Which of 10 crystals with the fluorite structure that contain silicon reaches a formation energy of -0.278 eV/atom? A deviation of up to 0.040 eV/atom is accepted. The candidates are calculated one after the other, using PBEsol in Quantum ESPRESSO. The volume per atom of each candidate is known from earlier calculations. The values are listed below.

| candidate | volume per atom (Å³) |
|---|---|
| SiO2 | 7.83 |
| RuSi2 | 14.86 |
| TiSi2 | 16.89 |
| PdSi2 | 15.88 |
| FeSi2 | 12.68 |
| IrSi2 | 15.22 |
| NiSi2 | 13.06 |
| TaSi2 | 17.94 |
| SiGe2 | 19.06 |
| CoSi2 | 12.48 |

The choice of candidates relies on earlier results for crystals with the fluorite structure that contain silicon. There, the formation energy mostly rises with the volume per atom. Those with a larger volume per atom mostly have a higher formation energy.

The first candidate is FeSi2. Its formation energy comes out as -0.352 eV/atom.

The last result is too low. A crystal with a larger volume per atom is next. This is NiSi2, with a volume per atom of 13.06 Å³. It gives -0.436 eV/atom.

With NiSi2, the value moved the wrong way. So the volume per atom alone does not decide the outcome. Since the value is too low, IrSi2 follows. Its volume per atom of 15.22 Å³ is larger. The calculation gives -0.557 eV/atom.

IrSi2 did not bring the result closer. The volume per atom is only a rough guide. Since the value is too low, TiSi2 follows. Its volume per atom of 16.89 Å³ is larger. The calculation gives 0.089 eV/atom.

Linear estimate: volume per atom of about 15.94 Å³. Nearest remaining candidate: PdSi2, at 15.88 Å³. Result: -0.276 eV/atom.

This crystal is the one sought. The search ends after five runs.